The question is which of 14 crystals of four elements has a minimum direct gap of 2.7 eV, within 0.2 eV. The minimum direct gap is calculated with sX-LDA in VASP, one candidate at a time. Structures came from an earlier relaxation with r2SCAN. For all candidates, the mean atomic mass is known beforehand:

\begin{tabular}{lr}
\hline
candidate & mean atomic mass (u) \\
\hline
SiSnPb2P4 (I-4) & 85.64 \\
InCuSi2O6 (R3) & 33.05 \\
Zn3TeSeS (Imm2) & 72.46 \\
SiSnPb2As4 (I-4) & 107.61 \\
NaLi2LaSb2 (P-3m1) & 69.88 \\
B3SbAsP (Imm2) & 43.35 \\
LiHfAlPd (F-43m) & 79.71 \\
Cd3TeSeS (Imm2) & 95.98 \\
Si2GeSnO8 (Cmmm) & 31.29 \\
GaB2SbP2 (P3m1) & 45.84 \\
SiBPN4 (R3) & 17.99 \\
LiZrAlPd (F-43m) & 57.89 \\
In4Cu4Se7S (Imm2) & 81.15 \\
Si2SnPbO8 (Cmmm) & 42.51 \\
\hline
\end{tabular}

Going by earlier results for crystals of four elements, those with a higher mean atomic mass mostly have a smaller minimum direct gap. This guides which one to try.

1. Starting with B3SbAsP, the result is 0.9 eV.
2. The value falls short, so the choice falls on SiBPN4, which has a lower mean atomic mass of 17.99 u. It gives 5.8 eV.
3. From a linear estimate, the target should be near a mean atomic mass of 34.03 u. Among the remaining crystals, InCuSi2O6 (33.05 u) is closest and gives 3.0 eV.
4. With the last result too high, Si2SnPbO8 follows (mean atomic mass 42.51 u, which is higher), and it gives 2.6 eV.

Close enough: this is the crystal that was wanted.